## Li8GeO6 (P6_3cm): the volume per atom as a function of the strain along [1-100] under uniaxial stress

The aim is to find the strain along [1-100] under uniaxial stress at which Li8GeO6 (P6_3cm) has a volume per atom of 8.90 Å³, to within 0.01 Å³. Each run uses LDA in the unnamed code. No setting other than 0, +1.5, +3 and +4.5 % is available for a run.

Run one is made at +1.5 % and gives 8.86 Å³. It is established that stretching a crystal usually gives it more volume. With the value so far too low, the search continues at +3 %. The result is 8.93 Å³. The search ends without a match. Settings +1.5 % and +3 % are neighbours, and their results bracket the target of 8.90 Å³. Neither is within the tolerance. The nearest result is 8.93 Å³, from +3 %. Linear interpolation places the target at about +2.4 %.